We looked for a crystal with a volume per atom of 23.3 Å³, give or take 0.3 Å³, among 9 crystals of four elements. Candidates were calculated one by one with B3PW91 in VASP. Here is the mean atomic mass of every candidate, known beforehand:

```
candidate   structure  mean atomic mass (u)
ZnCd3Te3S        Amm2                 102.2
ZnAg2SnS4       I-42m                  66.0
ZnCd3Se3S        Amm2                  83.9
InCdSbS           R3m                  95.3
ScCdSbS           R3m                  77.8
Cu2ZnSnS4       I-42m                  54.9
Cu2ZnSnSe4      I-42m                  78.4
AlCuHg2Se4        I-4                 100.9
AlCd2CuSe4        I-4                  78.9
```

Among crystals of four elements, a higher mean atomic mass has mostly gone with a larger volume per atom in earlier results, and the search uses that as a guide.

1. First up is InCdSbS. Its volume per atom comes out at 30.6 Å³.
2. The result is above the target, so the next candidate should have a lower mean atomic mass. ZnAg2SnS4, with 66.0 u, comes out at 23.3 Å³.

So this is the crystal we were looking for.